Calculations with MACE-MPA-0 in MACE 0.3.16 were made, one candidate at a time, to find which of 12 crystals that contain calcium reached a formation energy of −0.420 eV/atom, within 0.100 eV/atom.

For each candidate, the mean nearest-neighbour distance from earlier calculations is collected in the table below.

| candidate | structure | mean nearest-neighbour distance (Å) |
|---|---|---|
| BaCaRuO4 | I4mm | 2.153 |
| CaBi3 | Cu3Au type | 3.542 |
| SrCaZr2O6 | Fm-3m | 2.262 |
| CaLi4HgSn2 | R-3m | 2.845 |
| Ca2ZrHfO6 | P4/mmm | 2.228 |
| CaTaO3 | cubic perovskite | 2.177 |
| Ca8Bi4SO | Cmmm | 2.758 |
| Ca2GaSbO6 | P4/mmm | 2.085 |
| BaCaHf2O6 | Amm2 | 2.169 |
| CaHfAl2O6 | P4/mmm | 1.981 |
| CaNi2Si2 | I4/mmm | 2.471 |
| CaMgPt6O8 | Pm-3 | 2.118 |

The choice was guided by earlier results for crystals that contain calcium, in which a larger mean nearest-neighbour distance mostly went with a higher formation energy.

First, Ca8Bi4SO was calculated, with a result of −1.373 eV/atom. Since the result was too low, the next candidate was chosen with a larger mean nearest-neighbour distance. This was CaLi4HgSn2 (2.845 Å), which gave −0.421 eV/atom. It was thus the crystal the search had aimed at, and no further candidates were examined.